At what biaxial strain in the (110) plane does the volume per atom of Ca3Hg2 (P4/mbm) come to 30.765 Å³? A result within 0.040 Å³ is accepted, and each run is made with CHGNet 0.3.0 in the chgnet package. Calculations can be carried out at the following settings only: -0.75, 0, +0.75 and +1.5 %.

First, the calculation is carried out at -0.75 %. The result is 30.688 Å³. It is known that stretching a crystal usually gives it more volume. With the current value too low, the setting is therefore moved to +0.75 %, and 31.096 Å³ is obtained. The target is seen to lie between the results at -0.75 % and +0.75 %, so 0 %, which lies between them, is tried next. It gives 30.882 Å³. The target of 30.765 Å³ cannot be met with the available settings. It falls between the results for the adjacent settings -0.75 % and 0 %, neither of which is close enough. The setting -0.75 % is the nearest, with 30.688 Å³. By straight-line interpolation, the target would be reached at about -0.45 %.